Search over biaxial strain in the (0001) plane for a target density of AlGaO3 (R3c)

At which biaxial strain in the (0001) plane does AlGaO3 (R3c) reach a density of 5.178 g/cm³, within 0.010 g/cm³? This is determined by calculations with PBE in Quantum ESPRESSO 7.5. No runs are provided outside the set -3, -2, -1 and 0 %.

A first calculation at 0 % gives 5.112 g/cm³. −2 % is chosen next. The value so far is too low, and stretching a crystal usually lowers its density. The run with −2 % gives 5.259 g/cm³. A straight line through the last two runs reaches the target at about −0.9 %. The nearest available setting is −1 %, which gives 5.185 g/cm³. This is within the tolerance, and the search ends.